This entry searches for the thickness of a film with (11-20) faces at which the work function of CoAg (WC type) is 4.176 eV, allowing 0.010 eV. PBE calculations in VASP 6.6.1 supply the values. Runs are possible only at the following settings: 4.1, 5.4, 6.8 and 8.1 Å.

At 5.4 Å the result is 4.271 eV. That is higher than wanted. A second run at 8.1 Å, to find the direction, gives 4.173 eV. That is close enough to the target of 4.176 eV, and the search stops after two runs.